**Finding the share of Zn replaced by Cu that gives ZnS (zinc blende) the wanted shear modulus**

So here's the problem: for ZnS (zinc blende), what share of Zn replaced by Cu gives a shear modulus of 15.66 GPa, to within 0.30 GPa? We'll work it out with PET-OMAD-S calculations in UPET. The set of possible runs is limited to 0, 25, 50, 75 and 100 %.

Our first setting is 50 %, and it gives 17.51 GPa. That's too high, but one run doesn't tell us which way to go, so we try 75 % next. It gives 15.76 GPa. That meets the target of 15.66 GPa within the tolerance. The search took two runs in total.